Calculations with MACE-MPA-0 in MACE were run for NiTe (NiAs type) to find the biaxial strain in the (0001) plane giving a volume per atom of 18.778 Å³, within 0.020 Å³. Calculations were possible only at -0.5, 0, +0.5 and +1 %, so the search was restricted to these settings.

A first run was made at 0 %. It gave 18.739 Å³. Because stretching a crystal usually gives it more volume, a value that was too low pointed towards +0.5 %. The run at +0.5 % gave 18.843 Å³. The target of 18.778 Å³ lay between the results for 0 % and +0.5 %, but neither came within the tolerance. The closest was 0 %, with 18.739 Å³. A straight line between the two results reached the target at about +0.19 %.